**Finding the share of C replaced by N that gives HfC (rock salt) a chosen lattice parameter a**

We seek the share of C replaced by N at which HfC (rock salt) has a lattice parameter a of 4.5480 Å, to within 0.0060 Å, and we use PBEsol in VASP to find it. Our calculations admit no settings other than 0, 25, 50, 75 and 100 %.

We begin at 0 % and obtain 4.6050 Å. An extreme setting starts the search, and its result exceeds the target. This leaves candidates on one side only. Among them, 25 % comes next and gives 4.5772 Å. The last two runs, joined by a straight line, point to roughly 51 %. We choose 50 %, the nearest available setting, and find 4.5484 Å. The value falls within the tolerance, which concludes the search.